## Adjusting biaxial strain in the (100) plane to reach a target band gap in CsNbWO6 (Imma)

The aim is to find the biaxial strain in the (100) plane that brings the band gap of CsNbWO6 (Imma) to 3.65 eV, within a tolerance of 0.01 eV. The calculations are carried out with r2SCANh in the unnamed code. The geometries were not relaxed in these calculations but taken from an earlier relaxation with PBEsol. No settings other than 0, +1.5, +3 and +4.5 % could be computed in this series.

At 0 %, the result was 3.86 eV. Because the first run was made at the extreme setting and its result was too high, the search can proceed in one direction only. The run at +1.5 % followed and gave 3.81 eV. The change was in the right direction but insufficient, so the setting was moved further, to +3 %. It gave 3.74 eV. According to a linear estimate based on the last two runs, the target lies at about +4.9 %. The nearest possible setting is +4.5 %, and it gave 3.65 eV. This result falls within the accepted tolerance around the target of 3.65 eV. No further setting was tested.

All runs mentioned so far are summarised below, in the order they were made.

```
strain (%)  band gap (eV)
0                    3.86
1.5                  3.81
3                    3.74
4.5                  3.65
```